Tuning the thickness of a film with (11-20) faces to reach a chosen mean nearest-neighbour distance for HfNbCN (P3m1)

We wanted to find the thickness of a film with (11-20) faces at which the mean nearest-neighbour distance of HfNbCN (P3m1) came to 2.09 Å, within 0.01 Å, and answered this with PBEsol calculations in VASP. Only 4.6, 6.2, 7.7 and 9.3 Å were open to calculation, so the answer had to be chosen from among these values.

The search started with a run at 9.3 Å, which gave 2.14 Å. With the first run at the end of the available range and its result too high, every remaining candidate lay on one side. We took 6.2 Å next and obtained 2.09 Å. This was within the tolerance of the target, and the search ended after two runs.